The aim is to find the strain along [111] under uniaxial stress at which the basal-plane product of resistivity and mean free path of LiAl (Fd-3m) equals 38.92 ×10⁻¹⁶ Ω m² to within 1.00 ×10⁻¹⁶ Ω m². Calculations were performed with r2SCAN in the unnamed plane-wave code. The computed settings are restricted to -3, -1.5, +1.5 and +3 %.

The initial calculation at +3 % yields 55.75 ×10⁻¹⁶ Ω m². A value that is too high at the very end of the range leaves only the settings on one side to be tried, and the search accordingly moved to −1.5 %, where the result was 38.66 ×10⁻¹⁶ Ω m². This is within the tolerance, and the search ends after two runs. Interpolation between the runs places exactly 38.92 ×10⁻¹⁶ Ω m² at about −1.43 %.